**Search over share of Si replaced by P for a target lattice parameter a of Si5Ge7 (Cm)**

The task is to find the share of Si replaced by P at which Si5Ge7 (Cm) has a lattice parameter a of 16.9429 Å, within 0.0100 Å. The calculations use PET-MAD-S 1.6 in UPET. Results can be obtained at 0, 6.67, 10 and 20 % only.

At 0 %, the first calculation gives 17.1624 Å.
The first run used a setting at one end of the range. Its value was too high. Only settings on one side remain. The next run uses 10 %. It gives 17.1257 Å.
The direction was right, but the step was too small. The next run is at 20 % and gives 16.9461 Å.
This matches the target of 16.9429 Å within the tolerance. The search stops here.